Worked problem: a target density among crystals that contain arsenic

From 8 crystals that contain arsenic, find one with a density of 5.521 g/cm³, to within 0.080 g/cm³. Candidates are calculated singly with LDA in SIESTA.

Known in advance is the mean atomic mass of every candidate:

| candidate | structure | mean atomic mass (u) |
|---|---|---|
| Al3SbAsP | P3m1 | 51 |
| K4Mg4SbAs3 | I4mm | 50 |
| Zn2AsBr | P3m1 | 71 |
| Ga3InAs4 | P-43m | 78 |
| Ga3In2As5 | C2 | 81 |
| Zn2GeSnAs4 | I-4 | 78 |
| GaIn2Sb2As | Imm2 | 103 |
| Al3In2As5 | C2 | 69 |

Guide for the choice: in earlier results for crystals that contain arsenic, the density is mostly higher where the mean atomic mass is higher.

For GaIn2Sb2As, the first candidate, the calculation gives 5.706 g/cm³.

Above the target: a lower mean atomic mass is needed, and Ga3In2As5, at 81 u, gives 5.518 g/cm³.

Here the crystal meets the target of 5.521 g/cm³, and no further candidates need checking.